Sought: a crystal, out of 8 point defects in crystals that contain phosphorus, whose change in volume per atom is within 0.09 % of -0.96 %. Method: LDA. Program: SIESTA. One candidate per run. Values of the distance to the site's neighbours from earlier calculations are given for each candidate in the table below.

```
candidate   crystal structure                      defect  mean distance to neighbours (Å)
GaIn3SbP3                Pmm2                    8.33% Sn                           2.7148
GaInSbP                  P3m1                      25% Si                           2.4529
TaNbP2                     Cm                      25% Mo                           2.4758
InP               zinc blende  Re-doped, cell of 32 atoms                           2.2752
Ca2Sc2P2C               P-6m2                    12.5% Ge                           2.7905
CdSnP2                  I-42d  Ge-doped, cell of 40 atoms                           2.3548
Al2PN                     R3m                     14.3% S                           2.2894
Ga3In4AsP6                 Cm                      25% Pb                           2.6981
```

Among point defects in crystals that contain phosphorus, a larger distance to the site's neighbours mostly goes with a larger change in volume per atom, according to earlier results. The choice of the next candidate follows this trend.

1. Run 1: Ga3In4AsP6 with 25% Pb, change in volume per atom 3.23 %.
2. The result is too high. Re-doped InP, with a smaller distance to the site's neighbours of 2.2752 Å, follows and gives -1.78 %.
3. From the last two results, a linear estimate places the target at a distance to the site's neighbours of about 2.3444 Å. The candidate nearest to this is Ge-doped CdSnP2, with a distance to the site's neighbours of 2.3548 Å. It gives -1.17 %.
4. This is too low, so a crystal with a larger distance to the site's neighbours is next: GaInSbP with 25% Si, with a distance to the site's neighbours of 2.4529 Å. It gives -0.95 %.

This is within the tolerance of the target, so this crystal is the one sought.